Among 13 crystals of three elements, which one reaches an effective electron mass of 0.601 mₑ, within 0.040 mₑ? Candidates are calculated one by one with PBE in GPAW. Based on earlier calculations, the candidates have the following band gap:

```
candidate         structure  band gap (eV)
LaAlO3     cubic perovskite            3.5
Al4BiSb3              P-4m2            0.8
K2PtBr4              P4/mmm            1.4
ScCuSe2               I-42d            1.1
SrZrO3                   Cm            3.6
BaSnF4                 P2_1            4.0
Rb5CuSe3              P-62m            0.4
Al4AsP3                Amm2            1.4
K2BrCl                 P4mm            4.0
NaInTe2              I4/mcm            0.6
BaTiO3                 P4mm            1.8
MgCd3F8                Immm            3.4
Cs5NaSe3              P-62m            1.2
```

For crystals of three elements, earlier results suggest that a larger band gap usually comes with a larger effective electron mass, so the choice follows that trend. First up is MgCd3F8, which gives 0.471 mₑ. The value falls short, so the choice falls on BaSnF4, which has a larger band gap of 4.0 eV. It gives 0.967 mₑ. Drawing a straight line through the last two points, the target sits near a band gap of 3.6 eV. The closest remaining candidate is SrZrO3 at 3.6 eV, which gives 1.354 mₑ. Against expectation, SrZrO3 lands further from the target, which shows that band gap isn't the only factor. With the last result too high, LaAlO3 follows (band gap 3.5 eV, which is smaller), and it gives 0.577 mₑ. With that, the search is over, since this crystal meets the target within tolerance.